We search for the biaxial strain in the (0001) plane that brings the mean nearest-neighbour distance of GaIn3SbAs3 (R3m) to 2.623 Å, within 0.001 Å, using PBE calculations in VASP 6.6.1. Results can be obtained for -1, -0.5, 0, +0.5 and +1 %, but not for intermediate or other settings.

The run at 0 % comes first and gives 2.634 Å.

Because stretching a crystal usually moves its atoms apart, a value that is too high points to the next setting, -1 %. It gives 2.623 Å. The result is within tolerance, which ends the search after two runs.